Finding the strain along [1-100] under uniaxial stress that gives Mg3H4O5 (P-3m1) a wanted transverse strain

For Mg3H4O5 (P-3m1), the transverse strain is to be brought to 0.184 %, within 0.040 %, by choosing the strain along [1-100] under uniaxial stress. Calculations with SevenNet-l3i5+D3(BJ) in SevenNet at different settings settle the question. Calculations are available only at -2, -1, +1 and +2 %, so the answer has to be chosen from among these settings.

The search opens with a run at −2 %, which gives 0.362 %. As the value we have is too high, we use the fact that a crystal that is stretched in one direction usually shrinks across it to decide where to go next. This points to +1 %, for which the calculation gives −0.185 %.

A linear estimate based on the last two runs gives about −1.0 %. The nearest possible setting, −1 %, yields 0.189 %. With this result inside the tolerance, the search is finished.